We searched 16 crystals that contain magnesium for a density of 4.89 g/cm³ within 0.10 g/cm³, running PBE in VASP on one candidate at a time. Below is the mean atomic mass of each candidate, which was known before the search.

```
candidate    structure  mean atomic mass (u)
Mg2Si3N3          P3m1                  21.9
Mg5CdSe6          P3m1                  59.0
MgSe3       Cu3Au type                  65.3
MgHfMo4B12       P-3m1                  39.8
MgH2              Cmce                   8.8
Mg5SiN2         I4/mmm                  22.2
MgZr2O3         P4/mmm                  42.5
MgS          CsCl type                  28.2
MgF               Cmcm                  21.7
MgPtS3           P-6m2                  63.1
MgCd3Te4         P-43m                 109.0
KMg2Ti        P6_3/mmc                  33.9
MgCdS4          I4/mmm                  44.2
Sr2MgAl3      P6_3/mmc                  46.7
Mg2O5            P-6m2                  18.4
Mg3Cd2Te3        P-4m2                  85.1
```

In earlier results for crystals that contain magnesium, the density was mostly higher when the mean atomic mass was higher. The candidates were chosen with this in mind. The first candidate was Mg2Si3N3, with a density of 2.78 g/cm³. The value fell short of the target, so we moved to a higher mean atomic mass and took Mg5CdSe6 (59.0 u), which gave 3.57 g/cm³. Since the result was too low, we chose MgSe3, with a higher mean atomic mass of 65.3 u. It gave 5.16 g/cm³. A linear estimate from the last two results gave a mean atomic mass of about 64.2 u. The closest remaining candidate was MgPtS3 (63.1 u), which gave 4.83 g/cm³. It met the target of 4.89 g/cm³, so no further crystals were examined.